The task is to find the biaxial strain in the (0001) plane at which Al4In2SbN5 (P3m1) has a volume per atom of 14.20 Å³, to within 0.04 Å³. The calculations use LDA in SIESTA. Keep in mind that runs exist only for -2, -1, 0, +1 and +2 %, so the answer must be one of these settings.

At -1 %, the starting point, the result is 13.75 Å³. The value so far is too low. Since stretching a crystal usually gives it more volume, the next setting to try is +1 %, which gives 14.19 Å³. This meets the target within the tolerance, and the search stops after two runs.